Which shear strain between [1-100] and [0001] gives Bi2Te2S (R-3m) a mean nearest-neighbour distance of 3.0080 Å, within 0.0004 Å, is determined here by calculations with r2SCAN+D3(BJ) in VASP. Runs could be performed at 0, +2.25, +4.5 and +6.75 % and at no other settings.

At 0 %, the first run yields 3.0154 Å.
With the first run placed at the extreme end of the range and its result too high, the search could only move in one direction. +4.5 % was therefore tried next, giving 3.0092 Å.
Although the last step moved in the right direction, it fell short, and a run further on at +6.75 % gives 3.0073 Å.
No setting met the target. The neighbouring settings +4.5 % and +6.75 % bracket the target of 3.0080 Å, but neither result falls within the tolerance. The closer of the two is +6.75 %, with 3.0073 Å, and a straight line between the two results reaches the target at about +5.9 %.

In the table that follows, the runs discussed above are given in chronological order.

<table>
<tr><th>strain (%)</th><th>mean nearest-neighbour distance (Å)</th></tr>
<tr><td>0</td><td>3.0154</td></tr>
<tr><td>4.5</td><td>3.0092</td></tr>
<tr><td>6.75</td><td>3.0073</td></tr>
</table>